## Choosing the pressure for a wanted lattice parameter b of CoBiSO2 (Pmm2)

Target: a lattice parameter b of 4.226 Å for CoBiSO2 (Pmm2), within 0.003 Å. The pressure is varied in rev-vdW-DF2 runs with VASP. Runs are possible only at 0, 1.5, 3 and 4.5 GPa.

The search starts at 0 GPa, which gives 4.248 Å. Pressure usually shortens the lattice parameters. With the current value too high, the next setting is 1.5 GPa, which yields 4.226 Å. This meets the target of 4.226 Å within tolerance, and no further runs are needed.